Among 8 crystals of space group I-4m2 that contain nitrogen, I looked for one with a band gap of 2.435 eV to within 0.100 eV, running PBE0 in VASP on one candidate after the other. Before these calculations, the structures had been relaxed with r2SCAN. Every candidate has a known mean atomic mass, shown in the following table.

```
candidate   mean atomic mass (u)
In3P2N                        70
Y2ScInN4                      49
Ga3B2N5                       30
Sc3Si2N3O4                    25
AlGa2N3                       35
In5As4N                       89
Lu2ScInN4                     71
ScAl2InN4                     34
```

For crystals of space group I-4m2 that contain nitrogen, earlier results link a higher mean atomic mass to a smaller band gap in most cases. This is used to pick the next candidate. The first candidate is In5As4N, with a band gap of 0.469 eV. Too low. The next candidate is In3P2N, whose mean atomic mass is lower at 70 u, and it gives 0.934 eV. That is too low, so the next pick has a lower mean atomic mass: Y2ScInN4, with 49 u. It gives 2.477 eV. That result is within the tolerance of the target, so this is the crystal the search was after.